At which pressure does the lattice parameter c of ZnGaTlO4 (R3m) reach 25.65 Å, within 0.01 Å? Calculations with PET-MAD-S 1.6 in UPET 0.3.1 answer this. Each candidate setting must come from this list: 0, 1.5, 3 and 4.5 GPa.

Starting at 0 GPa, we get 25.85 Å. The value so far is too high. Since pressure usually shortens the lattice parameters, the next run moves to 1.5 GPa, which gives 25.78 Å. A straight line through the last two runs reaches the target at about 4.3 GPa. The nearest available setting is 4.5 GPa, and it gives 25.65 Å. That is within the tolerance, so the search stops here.